Films that contain gallium: looking for a suitable ionisation energy

Among 11 films that contain gallium, the aim was to find one whose ionisation energy is 5.258 eV, give or take 0.070 eV. Each candidate was calculated in turn with HSE06@PBE, using GPAW 26.7.0. Bear in mind that the structures were relaxed with a different method, PBE, before these runs.

For each candidate, the band gap is known from earlier work, and I've listed it below.

| candidate | crystal structure | film | band gap (eV) |
|---|---|---|---|
| Ga5InAs3P3(10-10) | P31m | 12.0 Å | 1.9 |
| Al2GaAs3(100) | I-4m2 | 8.1 Å | 1.8 |
| LiGaO2(110) | P4/mmm | 4.2 Å | 2.8 |
| GaBAs2(11-20) | R3m | 7.5 Å | 1.3 |
| Al2GaAsN2(100) | P2_1 | 10.3 Å | 2.3 |
| GaIn2AsP2(100) | Imm2 | 4.2 Å | 2.5 |
| CsGaS2(001) | C2/c | 13.8 Å | 3.7 |
| LiGaAsI(11-20) | R3m | 10.4 Å | 1.7 |
| AlGaS3(001) | C2/m | 13.8 Å | 2.4 |
| Al2Ga3AsP4(100) | Imm2 | 3.9 Å | 2.7 |
| Ga2Se3(010) | Cc | 6.0 Å | 2.3 |

Among films that contain gallium, a larger band gap usually goes with a higher ionisation energy, at least in earlier results. That steered which candidates I picked.

The first candidate was Al2Ga3AsP4(100), with an ionisation energy of 6.166 eV.

That is too high, so the next candidate had a smaller band gap: Al2GaAs3(100), at 1.8 eV. It gave 5.625 eV.

With the result too high, I turned to GaBAs2(11-20), which has a smaller band gap (1.3 eV), and obtained 5.290 eV.

This crystal fits the target, so no further candidates needed checking.